Here the search runs over 14 films that contain sulfur: the aim is an ionisation energy of 5.525 eV, within 0.080 eV, and each candidate is calculated on its own with LAK in VASP. The structures used here come from an earlier relaxation with PBE, a different method from the one used for the values. The table that follows sets out the band gap for each candidate, taken from earlier calculations.

| candidate | crystal structure | film | band gap (eV) |
|---|---|---|---|
| MgCdSeS(11-20) | R3m | 8.4 Å | 2.83 |
| MgCd4TeS4(100) | I-4m2 | 8.6 Å | 1.55 |
| BaS2(100) | Cmmm | 8.6 Å | 1.39 |
| NaYbS2(11-20) | R-3m | 7.8 Å | 3.16 |
| Mg3Te2S(10-10) | – | 12 Å, S at the surface | 3.10 |
| SnS(010) | Pnma | 8.0 Å | 1.41 |
| SnPb2Se2S(11-20) | P3m1 | 8.6 Å | 1.31 |
| CdZnS2(11-20) | R3m | 8.0 Å | 2.62 |
| Rh2S3(0001) | R-3c | 5.3 Å | 0.17 |
| Ag2SO4(001) | Fddd | 12.3 Å | 1.80 |
| Lu2SO2(0001) | – | 12 Å, S at the surface | 2.91 |
| Pb6SeS5(10-10) | P-3m1 | 7.4 Å | 1.34 |
| TaTlS3(010) | Pnma | 5.3 Å | 1.66 |
| ZnS(10-10) | wurtzite | 10.0 Å | 3.02 |

Among films that contain sulfur, a larger band gap has usually gone hand in hand with a higher ionisation energy. That pattern steers the search.

1. First up is Pb6SeS5(10-10): its ionisation energy comes out at 5.325 eV.
2. That is too low, so the next candidate should have a larger band gap: SnS(010), with 1.41 eV. It gives 5.216 eV.
3. The result for SnS(010) is further from the target than before, against the rule of thumb, which means the band gap does not tell the whole story. The search goes on regardless. To bring the value up, the next choice has a larger band gap: TaTlS3(010), at 1.66 eV, giving 6.589 eV.
4. Since the value is above the target, a crystal with a smaller band gap comes next. MgCd4TeS4(100), whose band gap is 1.55 eV, yields 5.471 eV.

With 5.471 eV, MgCd4TeS4(100) hits the target of 5.525 eV, after four runs in total.